The volume per atom of In7Sb4P3 (Imm2) is to reach 31.86 Å³ within 0.01 Å³. The strain along [100] under uniaxial stress needed is found by calculations with PBE in VASP 6.6.1. Only the settings -0.5, 0, +0.5 and +1 % are available for runs.

Starting at 0 %, the result is 31.92 Å³.

Current value: too high. Because stretching a crystal usually gives it more volume, the search moves to -0.5 % and obtains 31.86 Å³.

That matches 31.86 Å³ within tolerance, and the search stops here, after two runs.